# Mean nearest-neighbour distance of IrRu3O8 (Cmmm) as a function of biaxial strain in the (010) plane

This part of the data set records a search for the biaxial strain in the (010) plane that brings the mean nearest-neighbour distance of IrRu3O8 (Cmmm) to 1.9434 Å, to within 0.0020 Å, using calculations with PBE in VASP. Runs can be carried out at -2, -1, 0, +1 and +2 % and at no other settings.

At 0 %, the starting point, the calculation yields 1.9612 Å. The result up to here was too high. Given that stretching a crystal usually moves its atoms apart, the appropriate next setting was −2 %, and it gave 1.9434 Å. The result falls within the tolerance around the target 1.9434 Å, which ended the search after two runs.